Strain along [010] under uniaxial stress required for a target volume per atom in SrZr2PbO6 (Pmm2)

The question is which strain along [010] under uniaxial stress brings the volume per atom of SrZr2PbO6 (Pmm2) to 14.35 Å³, with a tolerance of 0.01 Å³. It is answered with PBEsol calculations in VASP. No runs can be made at settings other than 0, +0.5, +1 and +1.5 %.

A first run at 0 % yields 14.32 Å³. The next run uses +1 % and gives 14.38 Å³. It was chosen because the value so far is too low and stretching a crystal usually gives it more volume. A linear estimate based on the last two runs gives roughly +0.50 %. The next run uses +0.5 %, nearest to that, and yields 14.35 Å³. The result lies close enough to the target of 14.35 Å³, so no further run is needed.